Looking through crystals of four elements for a set effective hole mass

Among 11 crystals of four elements, we look for an effective hole mass of 0.5 mₑ, within 0.1 mₑ. Calculations with PBE in VASP 6.6.1 handle one candidate at a time. Each candidate's band gap is already known from past calculations. The table gathers them in one place.

| candidate | band gap (eV) |
|---|---|
| ZrHf2SiO8 (P2) | 3.707 |
| NaAlSiO4 (P6_3) | 4.037 |
| MgGeAsP (I2_12_12_1) | 1.048 |
| ZrSi2GeO8 (Pm) | 1.548 |
| Al3InSb2As2 (Pmm2) | 0.396 |
| Y2GaInN4 (Cm) | 0.818 |
| AlGaAg2S4 (I-4) | 1.401 |
| B4Sb2AsP (P-42m) | 0.760 |
| YSc2GaN4 (P4/mmm) | 0.298 |
| Sr3Hf2SnO9 (P4/mmm) | 2.752 |
| Tl2SnPbI6 (P4/m) | 1.091 |

In earlier results for crystals of four elements, those with a larger band gap mostly had a larger effective hole mass. This rule shapes which candidate comes next.

We start with ZrSi2GeO8. The calculation gives 1.8 mₑ. The result is too high. The next pick is YSc2GaN4, with a smaller band gap of 0.298 eV. It returns 0.3 mₑ. By a linear estimate, the target sits at a band gap of about 0.465 eV. The best match left is Al3InSb2As2, whose band gap is 0.396 eV. The calculation gives 0.1 mₑ. The guide misleads here. The result for Al3InSb2As2 moved away from the target, showing that the band gap is not everything. We keep going. To raise the result, MgGeAsP is chosen for its larger band gap of 1.048 eV. It gives 0.2 mₑ. The result falls short. We turn to a crystal with a larger band gap: AlGaAg2S4, at 1.401 eV. Its result is 0.6 mₑ. This crystal matches 0.5 mₑ closely enough. The search is over.